The task: find the strain along [100] under uniaxial stress at which Ba2ScTaO6 (Pmm2) has a density of 7.265 g/cm³, give or take 0.008 g/cm³. Calculations with PBEsol, run in VASP 6.6.1, will answer it. Before you choose, check which settings are available. The calculations exist only for -3, -1.5, 0 and +1.5 %.

Our first try is at 0 %, and it gives 7.167 g/cm³.

So far the value is too low. Since stretching a crystal usually lowers its density, the next setting should lie on the side this points to, so we try -3 %. It gives 7.262 g/cm³.

We are now within the tolerance, which ends the search after two runs.